**Adjustment of share of W replaced by Mo toward a set lattice parameter c for NbW3Se5S3 (Pm)**

The lattice parameter c of NbW3Se5S3 (Pm) was to be brought to 12.4723 Å, within 0.0010 Å, by choosing the share of W replaced by Mo. Each run used LDA in SIESTA. Runs were possible only at 0, 33.3, 66.7 and 100 %.

A first calculation at 33.3 % returned 12.4884 Å.
Too high, but one point did not fix the direction. A second run at 0 % gave 12.4904 Å.
The direction was wrong, so the search turned to 66.7 %, which gave 12.4729 Å.
This was within the tolerance, and the search for 12.4723 Å ended after three runs.